### Crystals that contain gallium: locating a target effective hole mass

Calculations with r2SCAN+D3(BJ) in GPAW 26.7.0, done one candidate at a time, are used to find which of 13 crystals that contain gallium has an effective hole mass of 0.31 mₑ within 0.01 mₑ.

Each candidate's band gap, taken from earlier calculations, is shown in the following table.

| candidate | band gap (eV) |
|---|---|
| Ga2TeSe (P-3m1) | 0.97 |
| GaIn3TeSe3 (Pm) | 0.67 |
| GaIn3S4 (P3m1) | 1.27 |
| Ga4Se3S (Cm) | 1.57 |
| AlGa2P3 (I-4m2) | 1.93 |
| Ga5InS6 (Cm) | 1.92 |
| GaB3P4 (P-43m) | 0.56 |
| Ga2In6Te3Se5 (Pm) | 0.59 |
| GaSe (P-6m2) | 1.45 |
| Ga3InSe4 (Cm) | 1.17 |
| Ga6TeSe5 (Cm) | 1.30 |
| AlGa2Sb3 (I-4m2) | 0.89 |
| GaTe (R3m) | 0.63 |

For crystals that contain gallium, earlier results show that the effective hole mass is mostly larger where the band gap is larger. This rule guides which candidate comes next. The first candidate is GaTe, with an effective hole mass of 0.24 mₑ. The value is below the target. A candidate with a larger band gap, Ga2TeSe at 0.97 eV, gives 0.26 mₑ. A straight line through the last two results puts the target at a band gap of about 1.82 eV. Of the remaining candidates, Ga5InS6 comes nearest (1.92 eV) and gives 0.46 mₑ. Joining the two latest results by a straight line points to a band gap of roughly 1.21 eV. Ga3InSe4, with 1.17 eV, is nearest among those left and yields 0.28 mₑ. Linear estimate: a band gap near 1.29 eV. The closest remaining candidate is Ga6TeSe5, at 1.30 eV, with a result of 0.31 mₑ. That value meets the target of 0.31 mₑ, so this crystal is the one looked for.